**Finding the pressure that gives ScAlBi2O6 (P4/mmm) the wanted density**

We seek the pressure at which ScAlBi2O6 (P4/mmm) attains a density of 8.224 g/cm³ to within 0.010 g/cm³, determining it through PBE calculations in GPAW. It should be kept in mind that the available settings are limited to 0, 2, 4 and 6 GPa.

Starting at 0 GPa, one obtains 7.954 g/cm³. The result so far was too low, and since pressure raises the density, the next run used 2 GPa, which gave 8.049 g/cm³. On a linear estimate the target lies at about 5.7 GPa, and at 6 GPa, the nearest setting available, one obtains 8.228 g/cm³. This lies within the tolerance, and the search ended there.